Here is how I found the biaxial strain in the (10-10) plane at which InTlN2 (P3m1) has a density of 8.532 g/cm³, to within 0.010 g/cm³. All runs were done with PET-MAD-S 1.6 in UPET 0.3.1. The settings open to us are -1, 0, +1 and +2 %, and no other values can be run.

The first setting was 0 %, with a result of 8.717 g/cm³.

Since the value was too high and stretching a crystal usually lowers its density, the sensible next step was +2 %. It gave 8.531 g/cm³. Since this lies within the tolerance, the search was complete after two runs.